We want to know at which share of S replaced by Se the density of PtS (P4_2/m) comes to 10.730 g/cm³, give or take 0.040 g/cm³. The calculations were done with GFN1-xTB in tblite. Keep in mind that we can run it at 0, 12.5, 50 and 100 %, and at no other setting.

Starting at 100 %, the result was 11.491 g/cm³. The first run was at one end of the available settings, and its result came out too high. That leaves only the settings on one side, so the next run used 12.5 %, which gives 10.738 g/cm³. This result is close enough to 10.730 g/cm³, so no further runs are needed. The search took two runs in total.